Calculations with PET-OMat-S in UPET 0.3.1 are made for one candidate at a time, to find which of 10 crystals with the half-Heusler structure has a lattice parameter a of 6.227 Å within 0.030 Å.

For every candidate, the mean atomic mass is already available, as listed below.

```
candidate  mean atomic mass (u)
NbCoSn                     90.2
InNiSn                     97.4
PbHF                       75.7
MgInSb                     87.0
MgAuN                      78.4
MgAgN                      48.7
MgCuN                      34.0
MgCuSn                     68.9
VFeSb                      76.2
MnCoS                      48.6
```

Earlier results for crystals with the half-Heusler structure show that a higher mean atomic mass mostly goes with a larger lattice parameter a. This is used to guide the choice.

The search starts with NbCoSn, giving 5.975 Å. Too low a value is obtained, so the search moves to a higher mean atomic mass. For InNiSn, with 97.4 u, the result is 6.232 Å. With this result, the search is concluded. This crystal meets the target.